## YCu (CsCl type): setting the lattice parameter a by share of Y replaced by La

The aim is to find the share of Y replaced by La at which the lattice parameter a of YCu (CsCl type) reaches 3.4257 Å, to within 0.0008 Å. Calculations with PBEsol in Quantum ESPRESSO are used for this. No settings other than 0, 3.7, 6.25 and 12.5 % are available for calculation.

Starting at 6.25 % gives 3.4327 Å. Too high, but a single run cannot show which way to go. A second run at 0 % gives 3.4233 Å.

With the target bracketed by 0 % and 6.25 %, the next run is at 3.7 %, which gives 3.4254 Å. The result is close enough to the target, and no further runs are needed. An exact value of 3.4257 Å would lie at roughly 3.80 %, interpolated between runs.